I looked for a crystal among 10 crystals of three elements whose elastic constant C11 is 98.6 GPa, allowing 10.0 GPa either way, using RPBE in SIESTA on one candidate at a time. Earlier calculations give the following formation energy for the candidates:

```
candidate,structure,formation energy (eV/atom)
Sc3GaC,Pm-3m,-0.71
Al4CoPt,I422,-0.51
ZrGe2Sn,P-4m2,0.23
TaNbC2,P4/mmm,-0.65
NaAuHg,P-6m2,-0.33
SrLa2In,Heusler,-0.15
Sc3AlO6,R3,-3.23
B2PN,P3m1,-0.29
Hg4TeS3,P-4m2,-0.40
NiReSb,half-Heusler,0.79
```

The choice is guided by earlier results for crystals of three elements, where a higher formation energy has mostly come with a lower elastic constant C11. The first run, on TaNbC2, gives 551.6 GPa. That is too high, so I take a crystal with a higher formation energy: ZrGe2Sn, with 0.23 eV/atom. It gives 60.6 GPa. Going by a straight line through the last two results, the target lies near a formation energy of 0.16 eV/atom. The closest remaining candidate is SrLa2In, at -0.15 eV/atom, which gives 29.8 GPa. With SrLa2In the value went the wrong way, contrary to the rule of thumb. The formation energy alone does not decide it, and I go on. To bring the value up I go to a lower formation energy: Al4CoPt at -0.51 eV/atom gives 158.1 GPa. The last two results define a straight line that reaches the target at a formation energy of about -0.34 eV/atom. Of the candidates not yet calculated, NaAuHg (-0.33 eV/atom) is closest, and its result is 96.5 GPa. I stopped here, since this crystal fits the target of 98.6 GPa.